### Matching a desired ionisation energy across films with (010) faces

Among 10 films with (010) faces, we searched for one with an ionisation energy of 7.0 eV, within 0.1 eV, calculating one candidate at a time with VASP at the PBE level.

Table entries below give the band gap of each candidate as known from earlier calculations.

```
candidate       crystal structure    film  band gap (eV)
LaSeBr(010)                  Pnma   4.5 Å            2.8
ZnAs(010)                    Pbca  11.0 Å            0.7
YScN2(010)                   C2/m   5.0 Å            0.3
LiInSe2(010)               Pna2_1  12.8 Å            1.8
Mg2ZnO3(010)                 Immm   8.5 Å            2.4
TaAlO4(010)                  Pbcn  11.4 Å            3.4
Al4SbAs3(010)                  Cm   4.1 Å            1.8
Zn3HgS4(010)                   Cm   9.8 Å            1.8
AlInCu2O4(010)               C2/m   6.2 Å            0.4
Mg2ZnCdO4(010)                 Cm   8.4 Å            1.6
```

Since earlier results for films with (010) faces show that a larger band gap mostly goes with a higher ionisation energy, the candidates are chosen with this in mind.

1. We began with LiInSe2(010), whose ionisation energy comes out as 6.0 eV.
2. Being too low, this led us to a candidate with a larger band gap, namely LaSeBr(010) (2.8 eV), for which the calculation gives 6.1 eV.
3. Since the result falls short of the target, we moved to a larger band gap and calculated TaAlO4(010) (3.4 eV), obtaining 7.0 eV.

With this result, the search has found the crystal it was looking for, after three runs.